This section searches 16 crystals that contain zirconium for one with a volume per atom of 12.05 Å³ within 0.60 Å³. Each candidate's volume per atom is calculated in turn with MACE-MPA-0, using MACE.

The candidates, with their previously known mean atomic masses, are these:

| candidate | structure | mean atomic mass (u) |
|---|---|---|
| ZrNi2 | cubic Laves | 69.5 |
| ZrSi2 | Fddd | 49.1 |
| BaSr2Zr3O9 | P4/mmm | 48.7 |
| Ba3Zr3In2C2 | P-4m2 | 93.9 |
| BaSc2ZrO6 | R32 | 41.4 |
| KYZr2O6 | P4/mmm | 40.6 |
| ZrTaC2 | Imma | 74.0 |
| Mg2ZrO4 | Imma | 29.1 |
| BaSrZr2S6 | P-6m2 | 60.0 |
| NaScZr2O6 | Amm2 | 34.6 |
| Zr2CO | R-3m | 52.6 |
| ZrSi2GeO8 | P2/m | 29.0 |
| ZrTi3CrN5 | I4mm | 35.7 |
| Zr2V3Mn | R-3m | 65.0 |
| Zr2NbO6 | P-3m1 | 41.3 |
| ZrTiGe | P-62m | 70.6 |

Previous results show a tendency, within crystals that contain zirconium, for a higher mean atomic mass to go with a larger volume per atom. This informs the order in which candidates are examined.

A first calculation, for Ba3Zr3In2C2, returns 26.76 Å³.

The result lies above the target. The next choice, KYZr2O6, has a lower mean atomic mass of 40.6 u and gives 14.25 Å³.

A straight line through the two most recent results gives an estimated mean atomic mass of 31.2 u for the target. Mg2ZrO4, whose mean atomic mass of 29.1 u is the nearest available, gives 12.22 Å³.

The result is within tolerance of the target, which identifies this as the crystal sought.